Calculations at the PBE level in VASP are used here to find, one by one, which of 11 crystals that contain chlorine has a maximum zone-centre phonon frequency without LO shift of 331.4 cm⁻¹, within 9.0 cm⁻¹. Listed here is volume per atom for the candidates, as found in earlier calculations.

```
candidate           volume per atom (Å³)
CsMgCl3 (P6_3/mmc)                 30.06
Cs3BrCl2 (Immm)                    46.36
SrCl2 (rutile)                     34.32
Cs2NaLuCl6 (Fm-3m)                 31.72
Na3ICl2 (P-3m1)                    26.68
YH2Cl (P6/mmm)                     16.94
Cs2PdCl4 (P4/mmm)                  39.23
Tl2BrCl (P4/mmm)                   31.39
K3BrCl2 (P-6m2)                    34.29
Na2TiCl6 (Fm-3m)                   25.44
RbNiCl3 (P6_3/mmc)                 26.11
```

Guiding the choice is a rule from earlier results for crystals that contain chlorine: as volume per atom rises, maximum zone-centre phonon frequency without LO shift mostly falls. The first candidate is Na3ICl2, with a maximum zone-centre phonon frequency without LO shift of 211.5 cm⁻¹. The value lies below the target. A candidate with a smaller volume per atom is needed. Na2TiCl6, at 25.44 Å³, gives 328.0 cm⁻¹. Here the result is within the tolerance around the target 331.4 cm⁻¹, so this is the crystal sought.